Sought: a crystal among 14 crystals of space group Im-3m whose elastic constant C12 is 154.94 GPa, within 2.00 GPa. The elastic constant C12 is obtained with PBEsol in the unnamed code, for one candidate at a time.

Earlier calculations provide the formation energy of every candidate. The values are shown below.

```
candidate  formation energy (eV/atom)
V7Pt                          −0.2271
V7Rh                          −0.1821
MnNi4Ge3                      −0.1716
V7Cu                           0.0454
Ti3Mo5                        −0.0930
Ta3W5                         −0.1031
V3W5                          −0.0905
TaW7                          −0.0544
GaNi4Ge3                      −0.1945
V3Mo5                         −0.1173
K4Br3Cl                       −1.8341
MnFe4Co3                       0.0283
Fe4Co3Ni                       0.0120
Ta3Mo5                        −0.1589
```

The choice was guided by earlier results for crystals of space group Im-3m, in which the elastic constant C12 is mostly higher where the formation energy is higher.

First, Ta3W5 is calculated, giving an elastic constant C12 of 196.17 GPa. Since the value is too high, a candidate with a lower formation energy is chosen. V7Pt (−0.2271 eV/atom) gives 149.62 GPa. A straight line through the last two results puts the target at a formation energy of about −0.2129 eV/atom. Of the remaining candidates, GaNi4Ge3 comes closest with −0.1945 eV/atom, and it gives 142.60 GPa. Against expectation, GaNi4Ge3 gives a value further from the target. The formation energy thus does not account for everything, and further candidates are calculated. A crystal with a higher formation energy is required, as the last value is too low. V3Mo5, whose formation energy is −0.1173 eV/atom, yields 158.60 GPa. With the result too high, Ta3Mo5 is taken next, as its formation energy of −0.1589 eV/atom is lower. It gives 162.63 GPa. Contrary to the rule of thumb, Ta3Mo5 lies further from the target. The formation energy alone therefore does not decide the result, and the search goes on. Since the value is too high, a candidate with a lower formation energy is chosen. V7Rh (−0.1821 eV/atom) gives 153.82 GPa. The target of 154.94 GPa is matched within the tolerance by this crystal, and the search was closed after six runs.